### Biaxial strain in the (0001) plane as a control on the minimum direct gap of YScGaN3 (P3m1)

We ask at which biaxial strain in the (0001) plane the minimum direct gap of YScGaN3 (P3m1) reaches 1.63 eV, within 0.01 eV, and answer this with calculations using PBEsol in Quantum ESPRESSO. Only the settings -2.25, -1.5, -0.75 and 0 % enter the calculations, so the answer must come from among them.

A first run at 0 % returns 1.72 eV. With the first run at the edge of the range and its value too high, every remaining candidate lies on one side. The search turns to -1.5 % and obtains 1.63 eV. With this result inside the tolerance, the search concludes.